Searching among crystals that contain nitrogen for a prescribed density

To identify which of 9 crystals that contain nitrogen reaches a density of 7.915 g/cm³ within 0.300 g/cm³, the density is calculated candidate by candidate with SevenNet-0 as implemented in SevenNet 0.13.0. The mean atomic mass is already known for each candidate and is listed in the following table.

| candidate | mean atomic mass (u) |
|---|---|
| ZrWN (P3m1) | 96 |
| Al2PN (R3m) | 25 |
| Zr2Hf3N5 (C2/m) | 79 |
| YScInN3 (P3m1) | 48 |
| Ni2Cu2N (P4/mmm) | 52 |
| WMo2N3 (P6_3/mmc) | 70 |
| ZrHf2CN2 (I4mm) | 81 |
| Sc2GaBN4 (Pm) | 28 |
| TaNO (P2_1/c) | 70 |

For crystals that contain nitrogen, it is known from earlier results that the density is mostly higher where the mean atomic mass is higher. This relation served as a guide in the search. The first crystal examined is Al2PN, and its density is 2.765 g/cm³. This result is too low, so a crystal with a higher mean atomic mass is taken next: WMo2N3, with a mean atomic mass of 70 u. It gives 11.281 g/cm³. A straight line through the last two results places the target at a mean atomic mass of about 52 u. Of the remaining candidates, Ni2Cu2N comes nearest (52 u) and gives 8.045 g/cm³. The target of 7.915 g/cm³ is reached within the tolerance, and the search was completed after three runs with this crystal.